Calculations with r2SCAN+D3(BJ) in VASP were used to determine the strain along [010] under uniaxial stress at which MgSnO2 (Imma) attains a volume per atom of 16.248 Å³, within 0.008 Å³. Within this study, runs can be made at -3.6, -2.4, -1.2 and 0 % and at no other setting.

At −2.4 %, the initial calculation yields 16.132 Å³. At this stage the result was too low. It is known that stretching a crystal usually gives it more volume, so −1.2 % was chosen next, giving 16.193 Å³. Linear estimation from the last two results places the target near −0.1 %, so we ran 0 %, which yields 16.247 Å³. The result agrees with the target of 16.248 Å³ within the tolerance, so the search stopped here.

For completeness, the table below gives every run described above in chronological order.

| strain (%) | volume per atom (Å³) |
|---|---|
| −2.4 | 16.132 |
| −1.2 | 16.193 |
| 0 | 16.247 |